For 12 sheets that contain chlorine, the density of states near the Fermi level is calculated with PBE+D3(BJ) in VASP, candidate by candidate, until one reaches 1.620 states/eV per atom within 0.050 states/eV per atom. The table below collects the mean nearest-neighbour distance of all candidates, as obtained in earlier calculations.

| candidate | form | mean nearest-neighbour distance (Å) |
|---|---|---|
| Ti2Br3Cl3 | single layer | 2.448 |
| YZrCl2 | single layer | 2.692 |
| YInCl2 | turned 180°, Cl over Cl | 2.748 |
| PtBrCl | turned 180°, Br over Pt | 2.566 |
| VClO | 2 layers | 2.082 |
| MgCuBr3Cl | 2 layers | 2.490 |
| Sc4CCl4O | single layer | 2.386 |
| Ni2PBr2Cl | 2 layers | 2.343 |
| YCl | 3 layers | 2.762 |
| ScCuAsCl | 2 layers | 2.464 |
| TiCl3 | 2 layers | 2.412 |
| NbBiCl | single layer | 2.702 |

Earlier results for sheets that contain chlorine show that those with a larger mean nearest-neighbour distance mostly have a higher density of states near the Fermi level. The search uses this to choose the next candidate. First calculated is NbBiCl. Its density of states near the Fermi level comes out as 0.545 states/eV per atom. To raise the result, the search moves to a larger mean nearest-neighbour distance, choosing YCl (2.762 Å). Its result is 1.596 states/eV per atom. The result is close enough to the target, and the search stops at this crystal.